The task is to find the thickness of a film with (100) faces at which ThSeO (P4/nmm) has a minimum direct gap of 1.3 eV, within 0.1 eV. I use PBEsol in the unnamed code for the calculations. For this exercise, runs are possible at 4, 6, 8 and 10 Å only.

At 6 Å, the first result is 1.9 eV.

The value is above the target. With a single run I cannot tell the direction, so I try 8 Å next and get 1.7 eV.

The direction is right but the step was not large enough. I continue to 10 Å and obtain 1.3 eV.

That is within the tolerance, which ends the search.

All runs from this section appear in the table below, in the same order as I made them.

\begin{tabular}{lr}
\hline
thickness (Å) & minimum direct gap (eV) \\
\hline
6 & 1.9 \\
8 & 1.7 \\
10 & 1.3 \\
\hline
\end{tabular}